**Reaching a target band gap in AlAgTe2 (I-42d) by varying the thickness of a film with (110) faces**

At which thickness of a film with (110) faces does the band gap of AlAgTe2 (I-42d) come to 0.61 eV, within 0.04 eV? This is determined here by calculations with PBEsol, carried out in VASP. All crystals were first relaxed with LDA, and the calculations were then performed on the relaxed structures. Runs can be performed at 6.6, 8.8, 11 and 13.2 Å, and at no settings in between.

Starting from 8.8 Å, the first result is 1.35 eV. The value is above the target. Since one run alone does not indicate the direction, a second calculation follows at 6.6 Å, yielding 0.60 eV. This is within the tolerance of the target, so the search ends here.